Among 11 crystals of three elements, we look for one with a maximum atomic spin moment of 2.55 μB within 0.20 μB, calculating the maximum atomic spin moment with PBE+U in VASP 6.6.1 for one candidate at a time. Previous calculations already determine the volume per atom for every candidate, which the table summarises.

| candidate | structure | volume per atom (Å³) |
|---|---|---|
| GdMg16Ga12 | I-43m | 20.08 |
| GdTeF | Pnma | 26.41 |
| Lu4Mn3O10 | I4/mmm | 11.93 |
| MnIr2F12 | I-42d | 16.43 |
| Mn2AlO5 | Cmcm | 10.90 |
| Li3VF7 | R3m | 13.39 |
| MnIO4 | Pnma | 13.88 |
| La3CoO6 | Cmc2_1 | 16.00 |
| Gd3Au3Sb4 | I-43d | 25.07 |
| V3InO8 | Pnnm | 13.52 |
| Li6CrO5 | Fmm2 | 8.80 |

The choice follows a trend from earlier results for crystals of three elements: where the volume per atom is larger, the maximum atomic spin moment is mostly larger as well.

We calculate GdTeF first and obtain 6.87 μB. Since the result is too high, the next candidate has a smaller volume per atom. We choose MnIO4 (13.88 Å³) and obtain 3.92 μB. The result is too high. A smaller volume per atom points to Mn2AlO5, with 10.90 Å³, and the calculation gives 3.66 μB. This is too high, so we turn to a crystal with a smaller volume per atom: Li6CrO5, with 8.80 Å³, which gives 2.04 μB. After four runs, the search ends without a match. The results so far and the rule that guides the search place the wanted crystal at a volume per atom between 8.80 Å³ and 10.90 Å³, yet none of the untried candidates falls in this range. The closest result is that of Li6CrO5, at 2.04 μB.